Search over biaxial strain in the (0001) plane for a chosen strain normal to the plane of MgCdSn2O6 (R3)

Goal: a strain normal to the plane of 1.70 % for MgCdSn2O6 (R3), within 0.20 %, by adjusting the biaxial strain in the (0001) plane. All runs use MACE-MPA-0 in MACE 0.3.16. The available settings are -2, -1, +1 and +2 %. I cannot run the calculation at any other value.

The run at +1 % comes first and gives -0.80 %. The value so far is too low. Since a crystal that is stretched in a plane usually gets thinner across it, I moved to -1 %, which gave 0.87 %. A linear estimate from the last two runs puts the target near -2.0 %, so I run at -2 %, the closest setting available. It gives 1.77 %. This meets the target: -2 % gives 1.77 %. I needed three runs.